Goal: the pressure at which the width of the top valence band of AlP (P6_422) reaches 1.86 eV, within 0.01 eV. Calculations with PBE in the unnamed code answer this. Calculations can be run at -2, -1, 0, 0.3, 0.7, 1.5, 3, 5, 7.5 and 10 GPa and at no other settings.

Starting at 0 GPa gives 1.78 eV.

This is too low, and one run does not show which way to go, so a second run follows at 3 GPa. It gives 1.84 eV.

Still short of the target after a step in the right direction. The next run, at 5 GPa, gives 1.86 eV.

This is close enough to the target, and the search ends after three runs.